Which share of Cl replaced by Br gives K2WCl6 (Fm-3m) the formation energy we want?

Using PBE in ABINIT, I look for the share of Cl replaced by Br at which the formation energy of K2WCl6 (Fm-3m) equals -1.14 eV/atom, within 0.01 eV/atom. Keep in mind that the calculations cover just 0, 33.3, 50, 83.3 and 100 %. Values in between were not computed.

I begin with 100 %, which yields -1.09 eV/atom. Because the first setting was already the last one available in its direction, a value that is too high leaves me with one side to search. I pick 50 % and obtain -1.23 eV/atom. The linear estimate from the last two runs is about 82 %. I use 83.3 %, the nearest available setting, which gives -1.14 eV/atom. This is within the tolerance of the target, so I stop here after three runs.